The question here is which biaxial strain in the (001) plane brings the density of GeS2 (I-42d) to 3.186 g/cm³ within 0.006 g/cm³, and we address it with PBEsol in the unnamed code. Because the runs could be performed only at -1.5, 0, +1.5 and +3 %, the search for the wanted value is restricted to these settings.

We begin at +3 %, which yields 3.141 g/cm³. The value so far was too low. Because stretching a crystal usually lowers its density, the next run used 0 %, which gave 3.225 g/cm³. A straight line through the last two runs reaches the target at about +1.4 %. The nearest available setting is +1.5 %, which gives 3.183 g/cm³. With 3.183 g/cm³ at +1.5 %, the target of 3.186 g/cm³ is met, and the search ends after three runs.